Adjusting thickness of a film with (010) faces to reach a target ionisation energy in GaIn3P4 (Cm)

The question is at which thickness of a film with (010) faces the ionisation energy of GaIn3P4 (Cm) reaches 5.53 eV, within 0.02 eV. We answer it with PBEsol calculations in VASP. For this question, the choice is limited to 4.1, 6.1, 8.1 and 10.2 Å, since those are the only settings at which runs are possible.

At 8.1 Å, the result is 5.41 eV.
This falls short of the target, but the direction of change is not yet known. A run at 6.1 Å gives 5.53 eV.
That meets the target within the tolerance, which ends the search after two runs.